This search concerns SrPbBr4 (P4/nmm). We want its band gap to come to 1.812 eV, within 0.050 eV, by choosing the pressure. Each setting is calculated with rev-vdW-DF2 in CP2K. Settings in between cannot be run. The allowed settings are 0, 2, 4 and 8 GPa.

A first run at 0 GPa gives 2.321 eV. The first run was made at an extreme setting. Its result was too high. That leaves only the settings on one side. The next choice is 4 GPa, which gives 1.932 eV.

The direction was right, but the step was too small. The next run is at 8 GPa. The result is 1.706 eV. The target, 1.812 eV, falls between the results for 4 GPa and 8 GPa. No setting lies between these two. Neither result is close enough. The best available is 8 GPa, which gives 1.706 eV. Linear interpolation puts the target at about 6.1 GPa.